This section looks for one among 10 crystals of space group Cm with a shear modulus of 33.99 GPa, within 1.00 GPa. Candidates are calculated one at a time with PBEsol in the unnamed plane-wave code. Earlier calculations give the mean nearest-neighbour distance for every candidate. They are listed below.

| candidate | mean nearest-neighbour distance (Å) |
|---|---|
| GaCd2AgSeS3 | 2.3891 |
| AlGa2In2P5 | 2.3946 |
| AlInBP3 | 2.1429 |
| Al3In5As4P4 | 2.4731 |
| YSc4InN6 | 2.2376 |
| AlInBSb3 | 2.4380 |
| Si7Ge4Pb | 2.3903 |
| Mg2CdHg3S6 | 2.4866 |
| In4SbAsP2 | 2.5890 |
| AlInBAs3 | 2.2406 |

Earlier work on crystals of space group Cm gives a rule. A larger mean nearest-neighbour distance mostly means a lower shear modulus. The search follows this rule.

The first calculation is for YSc4InN6. Its shear modulus is 131.33 GPa.

Since this is too high, In4SbAsP2 is chosen next. Its mean nearest-neighbour distance, 2.5890 Å, is larger. It gives 26.34 GPa.

Since this is too low, Al3In5As4P4 is chosen next. Its mean nearest-neighbour distance, 2.4731 Å, is smaller. It gives 33.51 GPa.

This crystal is the one sought. The search took three runs.